I looked for the biaxial strain in the (001) plane that brings the Fermi velocity of Si2GeC (P-4m2) to 5.10 ×10⁵ m/s, within 0.07 ×10⁵ m/s, using PBE in GPAW and trying one setting after another. The settings open to us are -2, -1, 0 and +1 %, and no other values can be run.

The first setting was 0 %, with a result of 4.74 ×10⁵ m/s. It was too low, and without a second point I had no idea which way to go, so I ran −1 % as well, giving 5.14 ×10⁵ m/s. Since this lies within the tolerance, the search was complete after two runs. An interpolation between the runs puts exactly 5.10 ×10⁵ m/s at around −0.90 %.